The density of Ta6C2N (P312) should come to 14.785 g/cm³, within 0.030 g/cm³. The question is which biaxial strain in the (0001) plane achieves this. Runs with PBE in the unnamed code are used to find out. The search is limited to -1.5, -0.75, 0, +0.75 and +1.5 %. Runs cannot be made at any other setting.

A first calculation at 0 % gives 15.061 g/cm³. So far the result is too high. Since stretching a crystal usually lowers its density, the search moves to +1.5 %. That run gives 14.787 g/cm³. The target is met. The search ends here, after two runs.